Locating a crystal with a set electron affinity among films with (100) faces that contain oxygen

Objective: an electron affinity of 3.8 eV ± 0.2 eV among 8 films with (100) faces that contain oxygen. Method: r2SCAN in GPAW 26.7.0, one candidate per run. Prior to these calculations, all structures had been relaxed with PBEsol.

The candidates and their band gaps, as obtained in earlier calculations, are listed here.

```
candidate	crystal structure	film	band gap (eV)
GeO2(100)	rutile	11.1 Å	2.7
MgAs2O6(100)	P4_2/mnm	8.9 Å	2.3
ZrO2(100)	–	7 Å, O at the surface	4.0
TiGeO4(100)	Cmmm	9.6 Å	1.5
Ga2O3(100)	C2/m	11.9 Å	2.9
NbCrO4(100)	I-4m2	7.7 Å	1.1
HfTiO4(100)	I-4m2	5.8 Å	3.1
HfO2(100)	P4_2/nmc	10.7 Å	4.3
```

In earlier results for films with (100) faces that contain oxygen, band gaps and electron affinities mostly moved in opposite directions: a larger band gap, a smaller electron affinity. This trend guides the selection here. Run 1: ZrO2(100), 2.2 eV. The value falls short of the target. Next is HfTiO4(100), which has a smaller band gap (3.1 eV). Result: 3.9 eV. This crystal meets the target, and no further candidates need to be checked.